Among 8 crystals of space group Imm2, one with a band gap of 0.88 eV, within 0.07 eV, is sought. Calculations use HSEsol in VASP, for one candidate at a time. All structures were first relaxed with PBEsol. The calculations here used those structures. The table below gives the known mean atomic mass of each candidate.

| candidate | mean atomic mass (u) |
|---|---|
| Al3Sb2As | 66.56 |
| Mg2Cd2SiSnO8 | 39.16 |
| Ga3Sb2As | 87.94 |
| Sc2GeTe2Se2 | 82.24 |
| Sc3AlInN5 | 34.67 |
| AlGaInAs3 | 72.72 |
| SiGe4 | 63.72 |
| Cs2TiBr2Cl4 | 68.37 |

In earlier results for crystals of space group Imm2, the mean atomic mass and the band gap mostly move in opposite directions. A higher mean atomic mass thus points to a smaller band gap. This guides the choice.

We start with Cs2TiBr2Cl4. The calculated band gap is 2.75 eV.

This is too high. So a crystal with a higher mean atomic mass is next: Ga3Sb2As, with a mean atomic mass of 87.94 u. It gives 0.75 eV.

The last two results suggest, on a straight line, a mean atomic mass of about 86.67 u. So Sc2GeTe2Se2 comes next, with 82.24 u. It gives 0.90 eV.

This crystal meets the target of 0.88 eV. No more candidates need testing.